For VSnS4 (P3m1), the biaxial strain in the (0001) plane is varied until the mean nearest-neighbour distance equals 2.4621 Å within 0.0009 Å. All runs use PBE+D3(BJ) in VASP. Calculations are possible at -2.25, -1.5, -0.75 and 0 % and at no other setting.

At 0 %, the first result is 2.4686 Å.

The value so far is too high. Since stretching a crystal usually moves its atoms apart, −0.75 % was run next. It gave 2.4623 Å.

The target is reached within the tolerance, and the search is stopped.